We search 12 crystals that contain nickel for a transverse speed of sound of 1.68 km/s, within 0.07 km/s. The calculations use PET-OMat-S in UPET. One candidate is done at a time. Each candidate has a known mean nearest-neighbour distance from earlier work. The values are these:

| candidate | structure | mean nearest-neighbour distance (Å) |
|---|---|---|
| Ni3SO6 | R3 | 1.80 |
| La2Ni4SiGe3 | Amm2 | 2.52 |
| CoNi2Pt | R3m | 2.51 |
| NiAgSn8 | C222 | 2.75 |
| Mn2NiAu | P4/mmm | 2.60 |
| NiAg3 | Pmm2 | 2.78 |
| NiIrRu2 | P3m1 | 2.59 |
| ZrHfNiP | P2_1/m | 2.49 |
| Co2Ni2Ru | R-3m | 2.49 |
| CoNi2RhRu | Cm | 2.53 |
| Ni3Cu3Sb2 | Pmm2 | 2.61 |
| ZrNiGe | P6_3mc | 2.52 |

In crystals that contain nickel, the transverse speed of sound is mostly lower where the mean nearest-neighbour distance is larger. Earlier results show this, and we use it to choose. First candidate: CoNi2Pt, giving 2.79 km/s. The last result is too high. So a crystal with a larger mean nearest-neighbour distance is next: NiAg3, with 2.78 Å. It gives 1.66 km/s. This crystal matches the target 1.68 km/s. The search stops after two runs.